# Effect of biaxial strain in the (001) plane on the density of Cs2CrCl4 (I4/mmm), with a target value in view

Using PBEsol in VASP 6.6.1, I look for the biaxial strain in the (001) plane at which Cs2CrCl4 (I4/mmm) reaches a density of 3.60 g/cm³, within 0.01 g/cm³. Runs are available at -1, 0, +1 and +2 % and at no other settings.

The first run, at 0 %, gives 3.66 g/cm³.
The value so far is too high. Since stretching a crystal usually lowers its density, I moved to +2 %, which gives 3.55 g/cm³.
A linear estimate from the two latest runs gives about +1.1 %. The closest setting I can use is +1 %. It gives 3.61 g/cm³.
It matches the target of 3.60 g/cm³ within the tolerance. Search complete.

Below are the runs described above, listed from first to last.

```
strain (%),density (g/cm³)
0,3.66
2,3.55
1,3.61
```